### On the thickness of a film with (100) faces required for a given ionisation energy of LiBeAs (P4/nmm)

This problem asks for the thickness of a film with (100) faces that brings the ionisation energy of LiBeAs (P4/nmm) to 4.059 eV, within 0.010 eV. Each run is an SCAN calculation in VASP. Before these calculations, the structures were relaxed with PBEsol. Calculations can be carried out only at the following settings: 3.7, 7.5, 11.2 and 14.9 Å.

The first run, at 14.9 Å, gives 4.332 eV.
The first run, at the extreme setting, gave a value that was too high, which leaves only one direction open. The run at 7.5 Å comes next and yields 4.260 eV.
The change was in the right direction but too small. Moving further, to 3.7 Å, gives 4.062 eV.
The target is thus met within the tolerance, and the search concludes after three runs.